**Tuning the electron affinity of BiSb3Te6 (single layer) by biaxial strain in its plane**

For BiSb3Te6 (single layer), I need the biaxial strain in its plane that brings the electron affinity to 4.11 eV, within 0.01 eV. The runs use LAK in VASP 6.6.1. All structures had been relaxed with PBEsol first. The available settings are 0, +0.5, +1 and +1.5 %, and nothing in between.

I begin with 0 % and get 3.97 eV.

Since the first run sat at an extreme setting and gave too low a value, only one direction is left to search. The next run used +1 %. It gave 4.11 eV.

This result is within the tolerance, so no further runs are needed.